The goal is a formation energy of 0.0898 eV/atom for Ru4GeSn3 (R3), within 0.0200 eV/atom. We vary the share of Ru replaced by Os and calculate with AM05 in VASP. Calculations are available only at 0, 25, 50, 75 and 100 %.

The first run, at 25 %, gives −0.0101 eV/atom. Too low so far. With one run, the way is unclear. We test 0 %, which gives −0.1165 eV/atom. A straight line through the last two runs reaches the target at about 48 %. The nearest available setting is 50 %. It gives 0.1001 eV/atom. The tolerance is met, and the search ends here.